For Si3Ge4Sn (P-43m), the biaxial strain in the (001) plane that gives a density of 4.294 g/cm³, within 0.008 g/cm³, is sought with GFN1-xTB calculations in tblite 0.8.0. Runs can be made at -2, -1, 0, +1 and +2 % and at no other settings.

Run one: 0 %, with 4.256 g/cm³. Because stretching a crystal usually lowers its density, a value that is too low points to -1 %. That setting gives 4.296 g/cm³. That is close enough to 4.294 g/cm³, within tolerance, so no further run is made. Interpolating between runs puts exactly 4.294 g/cm³ at about -0.95 %.